Tuning the density of ZnHgS2 (Cm) by share of Hg replaced by Cd

To find the share of Hg replaced by Cd giving ZnHgS2 (Cm) a density of 5.842 g/cm³ (tolerance 0.080 g/cm³), a series of PBE calculations was run in VASP. Settings other than 0, 33.3, 66.7 and 100 % cannot be run.

A first calculation at 33.3 % yields 5.383 g/cm³.

The value lies below the target. To fix the direction, a further run at 0 % is made. It gives 5.878 g/cm³. The target is reached at 0 % (5.878 g/cm³), after two runs.